The task is to identify which of 8 crystals that contain antimony reaches an elastic constant C11 of 109.04 GPa within 1.00 GPa. Calculations with PET-MAD-S 1.6+D3(BJ) in UPET 0.3.1 treat one candidate at a time. Earlier calculations provide the mean nearest-neighbour distance for all candidates. These values are collected below.

```json
[
  {"candidate": "B7Sb4P3 (R3m)", "mean nearest-neighbour distance (Å)": 2.0670},
  {"candidate": "Al3Sb2As (P3m1)", "mean nearest-neighbour distance (Å)": 2.5564},
  {"candidate": "AlGa2Sb3 (P3m1)", "mean nearest-neighbour distance (Å)": 2.6462},
  {"candidate": "AlGa2InSb4 (P3m1)", "mean nearest-neighbour distance (Å)": 2.6687},
  {"candidate": "InSbI6 (R3)", "mean nearest-neighbour distance (Å)": 2.9414},
  {"candidate": "KHgSb (P6_3/mmc)", "mean nearest-neighbour distance (Å)": 3.0933},
  {"candidate": "Al7Sb4P3 (R3m)", "mean nearest-neighbour distance (Å)": 2.4802},
  {"candidate": "NaHgSb (P6_3/mmc)", "mean nearest-neighbour distance (Å)": 3.0055}
]
```

For crystals that contain antimony, earlier results indicate that the mean nearest-neighbour distance and the elastic constant C11 mostly move in opposite directions: a larger mean nearest-neighbour distance tends to accompany a smaller value of elastic constant C11. The choice of candidates follows this. The first candidate is NaHgSb, with an elastic constant C11 of 90.81 GPa. The result lies below the target. The search therefore moves to InSbI6, whose mean nearest-neighbour distance is smaller at 2.9414 Å, and obtains 28.88 GPa. Contrary to the rule of thumb, InSbI6 lies further from the target than the previous candidate. Other factors besides the mean nearest-neighbour distance evidently matter, and the search goes on. Because the result is too low, Al3Sb2As is calculated next. Its mean nearest-neighbour distance of 2.5564 Å is smaller, and it yields 100.53 GPa. From a linear estimate, the target corresponds to a mean nearest-neighbour distance of about 2.5107 Å. The search continues with Al7Sb4P3, whose mean nearest-neighbour distance of 2.4802 Å is nearest, and obtains 109.49 GPa. This crystal matches the target 109.04 GPa, so the search stops here after four runs.